SnGeSiC (Cm): finding the biaxial strain in the (100) plane that gives the wanted volume per atom

The task: find the biaxial strain in the (100) plane at which SnGeSiC (Cm) has a volume per atom of 19.20 Å³, within 0.03 Å³. We use PET-OMat-S in UPET 0.3.1 for each run. Pick from -0.75, 0, +0.75 and +1.5 %. Those are the only settings we can run.

Our first setting is 0 %. It gives 19.44 Å³.

The last value was too high. Since stretching a crystal usually gives it more volume, the right move is toward −0.75 %. The result there is 19.21 Å³.

That falls within the tolerance. We are done after two runs.